The question addressed here is at which biaxial strain in the (001) plane the band gap of SnO2 (rutile) comes to 0.67 eV, allowing a deviation of 0.01 eV. Calculations with PBEsol, run in FLEUR, are used to answer it. Structural relaxation was done in a separate, earlier step with PBE, and the values here were computed on the resulting structures. Runs can be carried out at -1.5, -1, -0.5 and 0 % and at no other settings.

The first run, at 0 %, gives 0.55 eV. The search began at one end of the settings, where the result turned out too low. Only one direction was left open after that, and the following run, at -0.5 %, gave 0.59 eV.

From a straight line through the previous two points, the target should lie at about -1.50 %. The run at -1.5 %, the closest setting available, returns 0.67 eV. This meets the target of 0.67 eV within the tolerance, and the search stopped after three runs in total.